## The elastic constant C11 of crystals that contain tellurium and the search for a match

We want a crystal with an elastic constant C11 of 52.9 GPa, to within 3.0 GPa, from a list of 13 crystals that contain tellurium. The calculations, with PBEsol in Quantum ESPRESSO, go one candidate at a time. Earlier calculations already provide the mean nearest-neighbour distance of each candidate, as listed below.

| candidate | structure | mean nearest-neighbour distance (Å) |
|---|---|---|
| ZnBeCdTe3 | P3m1 | 2.562 |
| ZnCd2Te2Se | P3m1 | 2.640 |
| NbCu3Te4 | P-43m | 2.592 |
| K2Te | antifluorite | 3.492 |
| HgTe | zinc blende | 2.820 |
| BaAl2Te4 | I422 | 2.767 |
| SrMgTe2 | R-3m | 3.068 |
| Hg2TeS | P3m1 | 2.616 |
| Zn2HgTe2Se | I-4m2 | 2.590 |
| BeTe | zinc blende | 2.428 |
| CsKTe | half-Heusler | 3.670 |
| Na2Te | antifluorite | 3.141 |
| Mg2TeSe | R-3m | 2.810 |

Earlier results for crystals that contain tellurium show that those with a larger mean nearest-neighbour distance mostly have a lower elastic constant C11. This trend guides the choice among the candidates.

First in line is ZnBeCdTe3, with a result of 78.2 GPa. The result is above the target. Turning to a crystal with a larger mean nearest-neighbour distance, we pick HgTe (2.820 Å) and get 52.5 GPa. That result lies within the tolerance, which makes this crystal the one being sought. The search ends after two runs.